This protocol describes a search for the biaxial strain in the (0001) plane at which the band gap of MoSe2 (P6_3/mmc) equals 0.830 eV within 0.007 eV. All runs use SCAN in VASP. Structural relaxation was done beforehand, with PBE+D3(BJ). No settings other than -3, -1.5, 0, +1.5 and +3 % can be used for a run.

The first run, at 0 %, gives 0.846 eV. Too high. To learn the direction, we make a second run at −1.5 %, which yields 0.892 eV.

Wrong direction. A run on the other side, at +1.5 %, gives 0.812 eV. Since 0 % and +1.5 % are adjacent settings and their results lie on opposite sides of the target of 0.830 eV, the search cannot go further. Neither is close enough. Of the two, 0 % comes nearer, giving 0.846 eV. Drawing a straight line between the two results, the target would lie at about +0.7 %.